### Exercise: screening crystals that contain silver by maximum zone-centre phonon frequency without LO shift

Calculations with LDA in GPAW 26.7.0, one candidate at a time, are used to find which of 11 crystals that contain silver has a maximum zone-centre phonon frequency without LO shift of 388 cm⁻¹, within 8 cm⁻¹. We start from known values. The mean nearest-neighbour distance of each candidate has been calculated before, and the table shows the results.

| candidate | structure | mean nearest-neighbour distance (Å) |
|---|---|---|
| MgAgPdSn | F-43m | 2.80 |
| BeGaAgS3 | P-1 | 2.16 |
| ScGaAg2 | Heusler | 2.78 |
| Li2AgSn | Heusler | 2.74 |
| LiAg | I4_1/amd | 2.73 |
| Mg2AgAu | Heusler | 2.79 |
| ScAg | CsCl type | 2.89 |
| Ti2InAg | P4mm | 2.77 |
| NaAgSe | P4/nmm | 2.78 |
| ZnAg3 | Cmmm | 2.76 |
| LiAgPtSn | F-43m | 2.74 |

Since earlier results for crystals that contain silver show the maximum zone-centre phonon frequency without LO shift mostly falling as the mean nearest-neighbour distance rises, we choose candidates with this in mind. The first candidate is ScGaAg2, and its maximum zone-centre phonon frequency without LO shift comes out as 226 cm⁻¹. This is too low, so we turn to a crystal with a smaller mean nearest-neighbour distance: LiAg, with 2.73 Å. It gives 385 cm⁻¹. This crystal meets the requirement, and we stop here after two runs.